Using PBE in VASP 6.6.1, we search for the pressure at which the electronic permittivity of NaIO4 (I4_1/a) equals 3.55, give or take 0.04. Calculations are available only at 0, 3, 6 and 12 GPa, so the answer has to be one of these settings.

A first calculation at 0 GPa yields 3.11.

Too low at the outermost setting: the remaining candidates all lie on one side. Moving to 3 GPa, we obtain 3.38.

Fitting a straight line to the last two runs puts the target at about 4.9 GPa. We take 6 GPa, as close as we can get, and find 3.57.

This lies within the tolerance, so 3.55 counts as reached after three runs in total.